# Crystals that contain tellurium: search by Debye temperature

Among 16 crystals that contain tellurium, we look for a Debye temperature of 164 K, within 6 K. One candidate at a time, PET-MAD-S 1.6 calculations in UPET give the Debye temperature. The table below lists the mean nearest-neighbour distance of each candidate from earlier calculations.

```
candidate	mean nearest-neighbour distance (Å)
GaIn3Te4 (Cmmm)	3.07
Mg10TeSe8S (Cm)	2.56
Hg2Sn2Te3Se (C2/m)	2.99
Zr4Te3SeS4 (R3m)	2.66
Zn5HgTe5S (P3m1)	2.59
Zn3Cd5Te2Se2S4 (Cm)	2.47
ZnHg3Te3Se (R3m)	2.70
Zn2Cd4Te5Se (Pmm2)	2.71
Ge4TeSe3 (R3m)	2.63
Zn4TeO7 (F-43m)	1.92
Ga2In6Te6SeS (P1)	2.92
CaGa2GeTe (P6_3mc)	2.67
AuSbTe2 (R3m)	2.89
Pt2TeSe2S (Cm)	2.51
HfTeF2 (P4/mmm)	2.25
ZnCd3Te4 (Pm)	2.74
```

Earlier results for crystals that contain tellurium suggest a rule of thumb. If the mean nearest-neighbour distance is larger, the Debye temperature is mostly lower, and this steers the search.

We begin with Zn3Cd5Te2Se2S4 and obtain a Debye temperature of 217 K. We need a lower result, so we take Zn2Cd4Te5Se, with a larger mean nearest-neighbour distance of 2.71 Å. The calculation gives 183 K. From the last two points, a straight line gave about 2.84 Å for the mean nearest-neighbour distance at the target. AuSbTe2, with 2.89 Å, was nearest among those left and gave 166 K. The search therefore ends with this crystal as the one we are looking for.